This section describes how I searched for the biaxial strain in the (0001) plane at which the mean nearest-neighbour distance of NbGeC2 (P3m1) equals 2.0204 Å within 0.0010 Å, with calculations at the MACE-MPA-0 level in MACE. Only -2, -1, 0, +1 and +2 % can be used as settings.

The first run, at 0 %, gives 2.0174 Å. At this point the result was too low. It is known that stretching a crystal usually moves its atoms apart, so the next run used +2 % and gave 2.0265 Å.

A linear estimate from the last two points gives about +0.7 %, so I chose the nearest available setting, +1 %. This yields 2.0228 Å. The search ends without a setting inside the tolerance. Settings 0 % and +1 % are neighbours and bracket the target of 2.0204 Å, yet both miss it. I report +1 % as the closest, giving 2.0228 Å, and a linear interpolation between 0 % and +1 % places the target at roughly +0.6 %.